Searching crystals of space group P4/nmm that contain copper for a given elastic constant C12

Which of these 9 crystals of space group P4/nmm that contain copper has an elastic constant C12 of 133.96 GPa, within 5.00 GPa? We'll check them one by one, using PBEsol in VASP 6.6.1. We already know the formation energy of each candidate from earlier calculations. Here they are.

\begin{tabular}{lr}
\hline
candidate & formation energy (eV/atom) \\
\hline
TiCuW & -0.1308 \\
AlCu & -0.1409 \\
BaCuSF & -2.1147 \\
TiCu & -0.1434 \\
NaCuSe & -0.5916 \\
ZrCuPb2 & -0.0732 \\
TiTaCu & -0.0707 \\
CuW & 0.3500 \\
LaCuSb2 & -0.7581 \\
\hline
\end{tabular}

For crystals of space group P4/nmm that contain copper, a higher formation energy mostly goes with a higher elastic constant C12. That is what earlier results show. So it guides our choice.

For LaCuSb2, the elastic constant C12 is 48.36 GPa. That's our starting point.

That's below the target. We go for a higher formation energy: CuW, with 0.3500 eV/atom. Result: 225.33 GPa.

A linear estimate from the last two results says: formation energy near -0.2221 eV/atom. The nearest candidate left is TiCu, with -0.1434 eV/atom. Result: 118.33 GPa.

Linear estimate: a formation energy of about -0.0713 eV/atom. Closest remaining: TiTaCu, at -0.0707 eV/atom. Value: 134.13 GPa.

That matches 133.96 GPa. This is the one. It took four runs.